## Screening crystals that contain antimony for a given band gap

We search 15 crystals that contain antimony for a band gap of 0.35 eV, within 0.08 eV. Each candidate is calculated in turn with AM05 in VASP. These calculations start from structures relaxed beforehand with r2SCAN. The table below gives the known mean atomic mass of each candidate.

```
candidate       structure  mean atomic mass (u)
In8Ge2Sb4SeS         Amm2                   104
GaIn4Sb2P3           Imm2                    87
B5SbAs3P              R3m                    43
In5SbAsP3             R3m                    86
Cs2AgSbBr6          Fm-3m                    97
Na4Mg4SbP3             Cm                    34
ZnGeSb2             I-42d                    95
CuSbTe2               R3m                   110
NaLi2Lu3Rh3Sb3       Imm2                   103
In4GeSb2Se          I-42m                   107
Na3SbS4             I-43m                    40
In2CuAu2Sb            R3m                   135
Li3SbS4             I-43m                    34
Na4Mg4Sb3P             Cm                    49
Al2InB3SbAs5           Cm                    58
```

The choice follows a trend seen in earlier results for crystals that contain antimony. Those with a higher mean atomic mass mostly have a smaller band gap. For Na3SbS4, the first candidate, the band gap is 2.02 eV. Since the result is too high, In2CuAu2Sb comes next. Its mean atomic mass of 135 u is higher. The calculation gives 0.00 eV. The last two results suggest, on a straight line, a mean atomic mass of about 119 u. So CuSbTe2 comes next, with 110 u. It gives 0.00 eV. The result is too low. We turn to a lower mean atomic mass and choose ZnGeSb2 (95 u). It yields 0.00 eV. This is too low. So a crystal with a lower mean atomic mass is next: In5SbAsP3, with a mean atomic mass of 86 u. It gives 0.00 eV. This lies below the target. We therefore try Al2InB3SbAs5, whose mean atomic mass is lower, at 58 u. Its result is 0.35 eV. The crystal matches the target within the tolerance. The search ends.